For Nb3Mo3C4 (P4mm), the biaxial strain in the (001) plane giving a density of 8.367 g/cm³, within 0.020 g/cm³, was sought. The runs used PBEsol in VASP 6.6.1. Runs were available for -1.6, -0.8, 0, +0.8 and +1.6 %, and only for these.

The search began at 0 %, which gave 8.471 g/cm³. +1.6 % was run next and gave 8.277 g/cm³. It lay on the side indicated by physics, since stretching a crystal usually lowers its density and the value so far had been too high. Taking a straight line through the previous two runs, the target lay at about +0.86 %. +0.8 % was the nearest setting available and gave 8.374 g/cm³. The result lay within the tolerance of the target, so no further runs were made.